# On the share of Zr replaced by Sc required for a given volume per atom of ZrN (rock salt)

At what share of Zr replaced by Sc does the volume per atom of ZrN (rock salt) reach 11.757 Å³, to within 0.030 Å³? This question is addressed here by calculations with PBE in Quantum ESPRESSO. The set of settings at which calculations were possible is limited to 0, 25, 50, 75 and 100 %.

The first calculation, at 0 %, gives 12.122 Å³.

A value that is too high at an extreme setting leaves only one direction open. Accordingly, 50 % was examined next, and it gave 11.770 Å³. Since this agrees with the target of 11.757 Å³ to within the tolerance, the search concludes after two runs.